### Searching crystals that contain silicon for a target effective hole mass

Among 14 crystals that contain silicon, one is sought whose effective hole mass is 1.99 mₑ within 0.08 mₑ. Calculations with PBE in CP2K are run on one candidate after another. All structures had been relaxed with PBEsol before these calculations. We have the minimum direct gap for all candidates from earlier calculations. They are listed here.

```
candidate   structure  minimum direct gap (eV)
SnSiO4         C222_1                      3.1
ZrSiO4       I4_1/amd                      5.0
SiGe5N8          R-3m                      2.2
ZnSiN2            R3m                      0.8
Hf2SiGeO8        Pmmm                      1.6
HfSiGe4N8        C2/m                      1.0
Zr2TiSiO8        C2/m                      1.5
HfTi2SiO8        Pmm2                      2.1
Si7GeC8          P3m1                      3.6
Si7GeC8           R3m                      3.0
Si2GeSn3N8         C2                      1.3
ScInSi2O7          C2                      3.6
Si5Ge              Pm                      0.9
ZrSi4GeN8          Pm                      2.7
```

Among crystals that contain silicon, a larger minimum direct gap has mostly gone with a larger effective hole mass in earlier results. That guides the choice here.

First up is SnSiO4, with an effective hole mass of 3.35 mₑ. That is above the target. A crystal with a smaller minimum direct gap should help, so Zr2TiSiO8 (1.5 eV) is next, giving 2.00 mₑ. That matches 1.99 mₑ within the tolerance, so this is our crystal.